**Tuning MgZnO2 (P4/mmm) to a chosen band gap by varying the strain along [110] under uniaxial stress**

The question here is at which strain along [110] under uniaxial stress the band gap of MgZnO2 (P4/mmm) reaches 1.558 eV, within 0.001 eV. We answer it with PBE calculations in SIESTA. Runs can be done at -3, -1.5, 0, +1.5 and +3 %, but not at any setting in between or beyond.

At 0 %, the first result is 1.524 eV.
That is too low, and one run does not show which way to go, so a second run is made at +1.5 %. It gives 1.458 eV.
The direction was wrong. Going to the other side, at -1.5 %, gives 1.558 eV.
This result is close enough, so no further runs are needed.